Finding the biaxial strain in the (100) plane that gives GaIn5Bi6 (P-4m2) a chosen in-plane stress

The question here is which biaxial strain in the (100) plane sets the in-plane stress of GaIn5Bi6 (P-4m2) to −0.4 GPa, within 0.1 GPa, and we answer it with PBEsol calculations in GPAW 26.7.0. The available settings are -1.5, -0.75, +0.75 and +1.5 %, and no others.

We start at +1.5 % and obtain 0.8 GPa. So far the result is too high, and more stretching needs more tensile stress. The search therefore continues with +0.75 % and obtains 0.4 GPa. From a linear estimate through the last two runs, the target lies at about −0.75 %. The closest setting we can use is −0.75 %, which gives −0.4 GPa. With this value inside the tolerance, no further run is needed.